Out of 12 crystals that contain tantalum, the goal is one with a density of 10.640 g/cm³, within 0.300 g/cm³. Candidates are calculated one after another with RPBE in VASP.

For each candidate the mean atomic mass is already available:

```
candidate          mean atomic mass (u)
TaGe2 (P6_222)                   108.74
TaB (rock salt)                   95.88
TaGaC2 (P6_3mc)                   68.67
Cs2TaBiS6 (Fm-3m)                 84.81
ZrHf2TaN4 (I-4m2)                 85.65
TaAgIr2 (Heusler)                168.31
LuTaO4 (C2/c)                     69.99
TaNbN2 (Pc)                       75.47
TaSi2 (P6_222)                    79.04
YTaO4 (P-4m2)                     55.64
Hf2TiTaN4 (I-4m2)                 80.23
Ti2TaAl5 (P4/mmm)                 51.45
```

Looking at earlier results for crystals that contain tantalum, the ones with a higher mean atomic mass mostly show a higher density, so the mean atomic mass serves as a guide in the choice.

For Cs2TaBiS6, the first one tried, the density is 4.718 g/cm³.

To bring the value up, the next candidate needs a higher mean atomic mass. That is TaGe2, with 108.74 u, which gives 10.763 g/cm³.

So this crystal is the one, found after two runs.